## Thickness of a hydrogen-capped film with (110) faces and the minimum direct gap of C (diamond)

This section determines the thickness of a hydrogen-capped film with (110) faces at which the minimum direct gap of C (diamond) reaches 8.928 eV, within 0.060 eV, using non-SCC DFTB+LJ calculations in DFTB+. Calculations are available only at the settings 3.8, 5, 6.3 and 7.5 Å.

The opening run is made at 3.8 Å and gives 9.632 eV. The value from the first run, made at the end of the available range, is too high. The search accordingly moves to the settings that remain on one side, beginning with 6.3 Å, which gives 8.607 eV. The target falls between the values obtained at 3.8 Å and 6.3 Å. A run at 5 Å, which lies between these settings, yields 8.946 eV. This value lies within the tolerance of the target, so the search stops here.